At what biaxial strain in the (001) plane does In3As2P (I-4m2) have a mean nearest-neighbour distance of 2.5983 Å, within 0.0010 Å? GFN1-xTB runs in tblite are used to find out. At -1.5, 0, +1.5 and +3 % a run is possible, and at no other setting.

A first calculation at 0 % returns 2.6070 Å. So far the result is too high, and stretching a crystal usually moves its atoms apart. That points to -1.5 %, which gives 2.5985 Å. This lies within the tolerance. Done in two runs.